## Search for a given volume per atom among crystals that contain gallium

This entry seeks, among 12 crystals that contain gallium, one with a volume per atom of 25.1 Å³, within 0.6 Å³. The volume per atom is calculated for one candidate at a time with PBEsol in the unnamed code.

Below, the candidates appear with their mean atomic mass, which is known in advance.

| candidate | structure | mean atomic mass (u) |
|---|---|---|
| Sc3Ga2InN6 | C2/m | 39.43 |
| Ga2In4As3P3 | P3m1 | 76.37 |
| Ga5Sb3P2 | R3m | 77.58 |
| ScGa3O6 | R-3 | 35.01 |
| AlGaAsN | Pmm2 | 46.41 |
| Li2GaInS4 | I-4 | 40.83 |
| GaIn3BiAs3 | Amm2 | 105.99 |
| Zr2GaFe3 | P6_3/mmc | 69.95 |
| Zr6Al5Ga | C2/m | 62.66 |
| GaW4Se8 | F-43m | 110.53 |
| Al2Ga3InAsN5 | P3 | 43.58 |
| AlGa2In3AsN5 | P3m1 | 54.65 |

Earlier results for crystals that contain gallium show that those with a higher mean atomic mass mostly have a larger volume per atom. This guides the choice among the candidates.

The first candidate is AlGaAsN, with a volume per atom of 16.0 Å³. The value is below the target. A candidate with a higher mean atomic mass, Ga5Sb3P2 at 77.58 u, gives 25.1 Å³. This crystal matches the target of 25.1 Å³ and is the one that was looked for. The search ends after two runs.